Target lattice parameter a of GaIn3O6 (R3) via control of share of In replaced by Sc

Target: lattice parameter a of GaIn3O6 (R3) equal to 5.29 Å, tolerance 0.01 Å. Variable: share of In replaced by Sc. Method: optB88-vdW. Program: SIESTA 5.4.2. Runs are available only at the following settings: 0, 33.3, 66.7 and 100 %.

At 66.7 %, the calculated value is 5.35 Å. The value is too high, and the direction of change is not yet known. A second run at 0 % gives 5.48 Å.

The last two results, joined by a straight line, put the target near 97 %. The run is made at 100 %, the closest available setting, and gives 5.29 Å. This value lies within the tolerance around the target of 5.29 Å, so the search stops here.

The following table lists the runs above in the order in which they were made.

| share replaced (%) | a (Å) |
|---|---|
| 66.7 | 5.35 |
| 0 | 5.48 |
| 100 | 5.29 |